Our question: at what pressure does the lattice parameter a of Ag (fcc) reach 3.9636 Å, within 0.0090 Å? We answer it with r2SCAN calculations in the unnamed plane-wave code. Our choice is limited to 0, 5, 10, 15 and 20 GPa. Any other setting is outside what we can compute.

The first run is at 0 GPa. It gives 4.1041 Å. We are too high at the moment. Recall that pressure usually shortens the lattice parameters. This points us to 5 GPa, which gives 4.0458 Å. A linear estimate from the last two runs puts the target near 12.0 GPa. We take the closest setting we have, 10 GPa. The result is 3.9993 Å. From a straight line through the last two results, we expect the target near 13.8 GPa. The nearest setting on offer is 15 GPa. There we get 3.9606 Å. This is within the tolerance, and the search ends. In total we made four runs.

For reference, the next table repeats each run from the text above, in the sequence in which the runs were carried out.

```
pressure (GPa)	a (Å)
0	4.1041
5	4.0458
10	3.9993
15	3.9606
```